Using Quantum ESPRESSO with PBE, 15 crystals of space group I422 are screened one at a time for a formation energy of -1.7324 eV/atom, within 0.0700 eV/atom. From earlier calculations, the mean nearest-neighbour distance of each candidate is:

| candidate | mean nearest-neighbour distance (Å) |
|---|---|
| HgPtPb4 | 3.06 |
| NiHgPb4 | 3.03 |
| LiInPt2F8 | 2.06 |
| BaSrO4 | 1.92 |
| ZnCdCu2F8 | 1.99 |
| Zr4CoCu | 2.72 |
| SrMgO4 | 1.83 |
| Al4CuRh | 2.56 |
| Zr4CoAu | 2.78 |
| TiFeSb4 | 2.88 |
| Al4CoPt | 2.55 |
| Al4NiPt | 2.57 |
| Zr4CoAg | 2.78 |
| Hf4ZnSi | 2.76 |
| Zr4CoHg | 2.81 |

As earlier results for crystals of space group I422 show, a larger mean nearest-neighbour distance usually means a higher formation energy. Candidates are chosen with this in mind.

ZnCdCu2F8 was calculated first and gives -1.8215 eV/atom. Since the result falls short, LiInPt2F8 is chosen for its larger mean nearest-neighbour distance of 2.06 Å. Result: -1.7119 eV/atom. Target of -1.7324 eV/atom met. This crystal is the one the search was after.